For Ru (hcp), the aim is a density of 11.985 g/cm³ within 0.010 g/cm³. The strain along [11-20] under uniaxial stress is varied, and each setting is calculated with LAK in VASP 6.6.1. We were able to run the calculations at -1.5, -0.75, 0, +0.75 and +1.5 %, and at no other settings.

The first run, at +1.5 %, gives 11.846 g/cm³. With the value too low, the choice of the next setting follows from the fact that stretching a crystal usually lowers its density. Accordingly, 0 % is tried next, and it yields 11.940 g/cm³. From a straight line through the latest two values, the target falls at roughly −0.72 %. Running the nearest setting, −0.75 %, gives 11.989 g/cm³. This is within the tolerance of the target, so the search ends here.